We look for the biaxial strain in the (100) plane at which Si5GeN8 (I-4) has a density of 3.715 g/cm³ (to within 0.008 g/cm³), using PBEsol in GPAW 26.7.0. Runs can be performed at 0, +1.5, +3 and +4.5 %, but not at any intermediate setting.

We start at 0 %, which gives 3.868 g/cm³.

The result so far is too high. Since stretching a crystal usually lowers its density, we move to +3 %, which gives 3.766 g/cm³.

Drawing a straight line through the latest two points puts the target near +4.5 %. At +4.5 %, the closest setting, the result is 3.715 g/cm³.

That result meets the target of 3.715 g/cm³ within the tolerance, and we stop after three runs.